Which of 10 crystals that contain niobium has a density of 5.92 g/cm³, within 0.20 g/cm³? The density is calculated with PBEsol in VASP 6.6.1, one candidate at a time.

For all candidates, the mean atomic mass is known in advance. It is given below.

\begin{tabular}{lrr}
\hline
candidate & structure & mean atomic mass (u) \\
\hline
NbNi6Mo & P-6m2 & 67.6 \\
Sr4TiNb2PbO12 & P4/mmm & 49.2 \\
TiNb3N4 & R-3m & 47.8 \\
K2NbBiO6 & Fm-3m & 47.6 \\
NbCrWN3 & Imm2 & 61.8 \\
Hf2NbW2N5 & Cm & 88.8 \\
Na2TaNbO6 & R3m & 41.6 \\
NbAlO4 & P2\_1/c & 30.6 \\
ZrHf2TiNb2N6 & C2 & 63.8 \\
LuNbO2 & R-3m & 75.0 \\
\hline
\end{tabular}

The choice follows a trend seen in earlier results for crystals that contain niobium. Those with a higher mean atomic mass mostly have a higher density.

For LuNbO2, the first candidate, the density is 10.84 g/cm³. Since the result is too high, K2NbBiO6 comes next. Its mean atomic mass of 47.6 u is lower. The calculation gives 5.84 g/cm³. The crystal matches the target within the tolerance. The search ends.